**Which share of Br replaced by I gives the mean nearest-neighbour distance we want for YCBr (single layer)**

We want the share of Br replaced by I at which YCBr (single layer) has a mean nearest-neighbour distance of 2.242 Å, to within 0.004 Å. To find it we run PBE in VASP at several settings. The setup allows runs at 0, 25, 50, 75 and 100 % and at nothing in between.

At 0 % the result is 2.184 Å.
With the first run at an end of the range and its value too low, there is just one side left to search. Next in line is 50 %, giving 2.221 Å.
The linear estimate from the two latest results is about 78 %. At 75 %, the nearest available setting, the result is 2.240 Å.
This is within the tolerance, and the search is complete after three runs.